The search seeks, among 12 crystals with the Heusler structure, one with a lattice parameter a of 6.1173 Å to within 0.0600 Å, calculating each candidate in turn with SCAN in VASP. The candidates, with their known mean atomic mass:

```
candidate  mean atomic mass (u)
PrMg2Cd                    75.5
ZrAlNi2                    58.9
Li2MgPb                    61.3
ZrInNi2                    80.9
Li2LaIn                    66.9
Li2CuSb                    49.8
Ni2AgSn                    86.0
ZrGaNi2                    69.6
Al2CoNi                    42.9
AlFe2Si                    41.7
VFe2Si                     47.7
Ni2SiGe                    54.5
```

For crystals with the Heusler structure, earlier results indicate that the lattice parameter a mostly rises with the mean atomic mass: a higher mean atomic mass usually means a larger lattice parameter a. This informs the selection.

Al2CoNi is taken first and gives 5.6986 Å.

Since the value is too low, Ni2SiGe follows, with its higher mean atomic mass of 54.5 u. The result is 5.7040 Å.

To raise the result, Li2LaIn, with a higher mean atomic mass of 66.9 u, is calculated next: 7.0896 Å.

The last two results, joined by a straight line, point to a mean atomic mass near 58.2 u. Among those left, ZrAlNi2 at 58.9 u is closest, and it gives 6.0601 Å.

It is thus the crystal sought, found after four runs.